## Choosing from crystals of space group Cm by mean nearest-neighbour distance

I looked for a crystal among 14 crystals of space group Cm with a mean nearest-neighbour distance of 2.60 Å within 0.01 Å, calculating one candidate at a time with rev-vdW-DF2 in VASP 6.6.1.

Below is the mean atomic mass of each candidate, which is already known.

```
candidate    mean atomic mass (u)
Ga2InTeSe2                     90
W2TeSe2S                      114
In4TeSeS2                      91
ReMoS4                         68
Ga4Se3S                        68
Hf2TiSe3S3                     82
ZrHfTeSeS2                     90
TaWMo2S8                       68
PtWTe4                        148
ZrHf2TeSe4S                   103
Al3SbSeS2                      49
ZnSnO2                         54
In8Se5S3                       88
W4Se7S                        110
```

The choice of candidates rests on earlier results for crystals of space group Cm: those with a higher mean atomic mass mostly have a larger mean nearest-neighbour distance.

The first candidate is Ga2InTeSe2, with a mean nearest-neighbour distance of 2.56 Å.

The result is below the target, so I took In4TeSeS2, with a higher mean atomic mass of 91 u. It gives 2.61 Å.

So this crystal is the one that was wanted, and no further candidates need to be checked.